The question is which of 11 crystals of space group R-3m has a transverse speed of sound of 1.56 km/s, within 0.07 km/s. We calculate the transverse speed of sound one candidate at a time with PET-OMat-S in UPET. For each candidate, the volume per atom from earlier calculations is listed below.

| candidate | volume per atom (Å³) |
|---|---|
| Nb2Ru3N5 | 10.22 |
| Y2BiSb | 30.84 |
| Ac4CuHgGe2 | 29.93 |
| Hf2Nb3N5 | 11.31 |
| FeRu | 12.88 |
| Pb8Te4SeS3 | 31.46 |
| Co3Pd | 12.17 |
| Na4PdPt | 27.02 |
| Ni3Ru | 11.71 |
| Zr2FePd3 | 16.88 |
| VMoC2 | 9.71 |

For crystals of space group R-3m, earlier results point to a trend: as the volume per atom goes up, the transverse speed of sound mostly goes down. So a larger volume per atom suggests a lower transverse speed of sound, and we pick accordingly.

Starting with Hf2Nb3N5, we get a transverse speed of sound of 3.08 km/s. Above target, so on to Na4PdPt, where the volume per atom is larger (27.02 Å³). It gives 1.36 km/s. Below target, so on to Zr2FePd3, where the volume per atom is smaller (16.88 Å³). It gives 2.50 km/s. That wraps up the search. Going by the results so far and the rule we used to guide it, the crystal we want should have a volume per atom between 16.88 Å³ and 27.02 Å³, but none of the untried candidates falls in that range. The closest result was Na4PdPt's, at 1.36 km/s.